## Determination of the biaxial strain in the (001) plane at which GeO2 (rutile) attains a specified minimum direct gap

Calculations with RPBE in SIESTA 5.4.2 are carried out at several values of the biaxial strain in the (001) plane until the minimum direct gap of GeO2 (rutile) lies within 0.010 eV of 0.541 eV. The settings open to calculation are restricted to -3, -2, -1 and 0 %.

At 0 %, the starting point, the result is 0.481 eV.

The search began at the end of the range. That first value was too low. So the remaining settings all lie on one side. Next comes −1 %, which gives 0.538 eV. This falls within the tolerance of the target, so the search ends.